For Si2N2O (Cmc2_1), the pressure was sought at which the calculated lattice parameter a equals 8.6447 Å within 0.0200 Å. All runs used PET-MAD-S 1.6 in UPET. At 0, 5, 10 and 20 GPa, and at no other setting, runs could be performed.

The search begins at 0 GPa, where the result is 8.8861 Å.
Given that pressure usually shortens the lattice parameters, and that the value so far is too high, the next setting is 10 GPa. It gives 8.6524 Å.
Thus 10 GPa is the setting sought, with 8.6524 Å, reached in two runs.